HSE06@PBE calculations in GPAW 26.7.0 are run one candidate at a time to find which of 9 crystals that contain sulfur has a band gap of 2.17 eV, within 0.05 eV. PBE was used beforehand to relax the crystal structures. Below, the known mean atomic mass is given for each candidate.

```
candidate      structure  mean atomic mass (u)
Ge2Se3S               C2                  69.0
Zn4TeSe2S           Ama2                  72.4
Mg4TeSeS2           P3m1                  46.0
Zn2Cd2HgSe3S2         Cm                  85.7
MgZn6CdS8          P-42m                  49.1
MgZnS2              R-3m                  38.5
Zr3HfS8            I-42m                  59.1
Ag3SI                 R3                  96.5
LiAuS               Fddd                  78.7
```

In earlier results for crystals that contain sulfur, crystals with a higher mean atomic mass mostly show a smaller band gap, and the candidates are chosen accordingly.

First, MgZn6CdS8 is calculated, giving 3.02 eV. Too high. Next comes LiAuS, whose mean atomic mass is higher at 78.7 u, and it gives 2.14 eV. This matches the target of 2.17 eV within the tolerance, and after two runs the crystal sought has been found.